Which of the sheets that contain indium reaches a target ionisation energy

We search 11 sheets that contain indium for one with an ionisation energy of 6.1 eV within 0.1 eV, calculating the ionisation energy with HSE06@PBE in GPAW 26.7.0 for one candidate at a time. We use crystal structures that were previously relaxed with PBE+D3(BJ). The following table gives the band gap of each candidate as obtained in earlier calculations.

```
candidate                               form  band gap (eV)
In2Cd2O5                        single layer           1.92
InBi2SbTe3Se3                       2 layers           0.74
Ga2In2TeS3                      single layer           1.89
InBrO                           single layer           3.46
InTe           turned 180°, Te over a hollow           1.44
In2Sb2Te3Se3                    single layer           0.93
In2Te5                          single layer           1.65
GaIn2Se2S                       single layer           2.32
Ga3In3Te2Se4                    single layer           2.18
InAgI4                              3 layers           1.38
In2S3                               3 layers           1.45
```

Among sheets that contain indium, a larger band gap mostly goes with a higher ionisation energy in earlier results. We use this trend to choose the next candidate. A first calculation for InTe gives 5.2 eV. Since the result is too low, the next candidate has a larger band gap. For In2Cd2O5 (1.92 eV), we obtain 8.9 eV. The straight line through the last two results meets the target at a band gap of about 1.56 eV, so In2Te5, with 1.65 eV, comes next. It gives 5.3 eV. A linear estimate from the last two points suggests a band gap near 1.71 eV. The closest remaining candidate is Ga2In2TeS3, at 1.89 eV, giving 5.8 eV. Search terminated without result. From the results so far and the search rule, the sought crystal should have a band gap between 1.89 eV and 1.92 eV. None of the untried candidates falls in this interval. Closest value obtained: 5.8 eV, for Ga2In2TeS3.